This page tracks a search through 11 crystals of space group P-4m2 that contain nitrogen for a formation energy of 0.306 eV/atom within 0.040 eV/atom, with each candidate calculated separately in the unnamed code at the PBE level.

Below is the mean nearest-neighbour distance of every candidate as obtained in earlier calculations.

| candidate | mean nearest-neighbour distance (Å) |
|---|---|
| Ga2PN | 2.13 |
| V3Mn3Ga2N2 | 2.08 |
| ScGaN2 | 2.03 |
| V3Ga2Co3N2 | 2.07 |
| YGaN2 | 2.09 |
| V3Zn3Ga2N2 | 2.18 |
| GaAlN2 | 1.92 |
| In2SbN | 2.41 |
| Al2PN | 2.07 |
| In2PN | 2.33 |
| GaInN2 | 2.04 |

Among crystals of space group P-4m2 that contain nitrogen, a larger mean nearest-neighbour distance has mostly gone together with a higher formation energy in earlier results. We use this to choose the next candidate.

For Al2PN, the first candidate, the calculation yields −0.713 eV/atom. Below target. The next choice is In2PN, with a larger mean nearest-neighbour distance of 2.33 Å. Its result is 0.086 eV/atom. A straight line through the last two results puts the target at a mean nearest-neighbour distance of about 2.40 Å. Of the remaining candidates, In2SbN comes nearest with 2.41 Å, and it gives 0.305 eV/atom. This crystal therefore fulfils the search, which ends after three runs.